The question is which of 10 crystals that contain silicon has an effective hole mass of 1.85 mₑ, within 0.07 mₑ. The effective hole mass is calculated with optB88-vdW in SIESTA, one candidate at a time. The calculations start from structures relaxed earlier with PBE.

Earlier calculations give the band gap of each candidate, as listed in the table below.

```
candidate,structure,band gap (eV)
SiC,P6_3mc,1.93
Zn2SiSnO6,R3,2.18
Zr2SiGeO8,Cmmm,1.12
Si11Ge,Cm,0.67
Si2TeS3,C2,2.20
SiSn3O8,P2/m,0.90
Si2SnC3,P3m1,0.86
Zr2HfSiO8,Cmmm,2.41
SiGe2SnO8,Pm,1.19
SiGe3O8,P2/m,1.60
```

Among crystals that contain silicon, a larger band gap has mostly come with a larger effective hole mass in earlier results, which guides the selection.

1. The calculation for SiC, taken first, yields 0.64 mₑ.
2. This result is too low, so a crystal with a larger band gap is taken next: Si2TeS3, with a band gap of 2.20 eV. It gives 1.84 mₑ.

This is the crystal in question, and no further candidates need be examined.